A Young's modulus of 28.0 GPa, within 5.0 GPa, was sought among 12 crystals that contain cadmium by calculating one candidate at a time with PET-OMat-S in UPET.

Values of the volume per atom, obtained in earlier calculations, are available for all candidates and are listed below.

```
candidate       structure  volume per atom (Å³)
Mg3Zn2CdSe6          P3m1                  26.3
CdNi3C              Pm-3m                  11.5
LiCdAgSiSe4           I-4                  25.5
MnCd3S4              Amm2                  25.0
Cd2CuAg3Sn2Se8         C2                  27.9
MgZnCd4Te6             Cm                  34.8
Cd2HgTe2S            P3m1                  33.0
CdW6SnSe6             P-6                  21.7
Zn4Cd4SeS7           P3m1                  23.6
CdSn3Te4            Pm-3m                  31.8
CdIr3N              Pm-3m                  14.3
CdSnTe3               R3m                  30.8
```

Among crystals that contain cadmium, a larger volume per atom has been found in earlier results to go mostly with a lower Young's modulus, and the choice of candidates was guided accordingly. First, Mg3Zn2CdSe6 was calculated, yielding a Young's modulus of 48.2 GPa. Too high a result led to the choice of a crystal with a larger volume per atom, namely Cd2CuAg3Sn2Se8 (27.9 Å³), which yielded 40.9 GPa. The two most recent results, joined by a straight line, point to a volume per atom of roughly 30.7 Å³. CdSnTe3, with 30.8 Å³, is the nearest remaining candidate, and its calculation gave 30.2 GPa. With this, the sought crystal was found after three runs in total.